Using r2SCAN in VASP, we look for the share of Sn replaced by Nb that gives VSn3O8 (Immm) a formation energy of -2.3625 eV/atom, within 0.0400 eV/atom. Only a discrete set of settings can be examined here, namely 0, 33.3, 66.7 and 100 %.

The search starts at 0 %, where the calculation gives -2.0637 eV/atom. A value that is too high at the very edge of the range leaves only one side to search. Of the settings on that side, 33.3 % comes next. It gives -2.3685 eV/atom. This lies within the tolerance of the target, so the search ends after two runs.